## Finding the biaxial strain in the (001) plane that gives BaTiGe (P4/nmm) a target mean nearest-neighbour distance

For BaTiGe (P4/nmm), the mean nearest-neighbour distance should come to 2.869 Å, within 0.001 Å. Calculations with SevenNet-l3i5 in SevenNet determine the biaxial strain in the (001) plane needed. Calculations are available only at the following settings: -1.6, -0.8, 0, +0.8 and +1.6 %.

The search begins at +1.6 %, with a result of 2.889 Å.

The value so far is too high. Since stretching a crystal usually moves its atoms apart, the next run moves to 0 %, which gives 2.880 Å.

A straight line through the last two runs reaches the target at about −1.96 %. The nearest available setting is −1.6 %, which gives 2.869 Å.

This lies within the tolerance of the target, so the search ends after three runs.